# On the pressure needed for a given volume per atom in ZrHfO4 (P4/mmm)

For ZrHfO4 (P4/mmm), the aim is a volume per atom of 10.2 Å³, within 0.1 Å³, and the pressure needed for it is sought through calculations with PBEsol in the unnamed plane-wave code. Runs could be performed at 0, 5, 10 and 15 GPa and at no other settings.

The first run, at 0 GPa, gives 10.8 Å³.

The value so far was too high. Since pressure lowers the volume per atom, the next run moved to 5 GPa, which gave 10.6 Å³.

The last two runs, joined by a straight line, point to about 15.0 GPa. The closest available setting, 15 GPa, gives 10.2 Å³.

The result falls within the tolerance, which concluded the search.